### Finding the share of La replaced by Y that gives La3NbO7 (Cmcm) a target lattice parameter a

For La3NbO7 (Cmcm), I want the share of La replaced by Y that puts the lattice parameter a at 10.621 Å, within 0.010 Å. The runs use PBE in VASP. The available settings are 0, 33.3, 66.7, 83.3 and 100 %, and I have no runs between them.

My first run is at 0 % and yields 11.192 Å.
At the extreme setting used first, the computed value is too high. The remaining settings lie on a single side, and 66.7 % is taken next. It gives 10.685 Å.
The last step went the right way but not far enough, so I go on to 83.3 %. It gives 10.627 Å.
With this, the search is done. The result is within the tolerance, and it took three runs.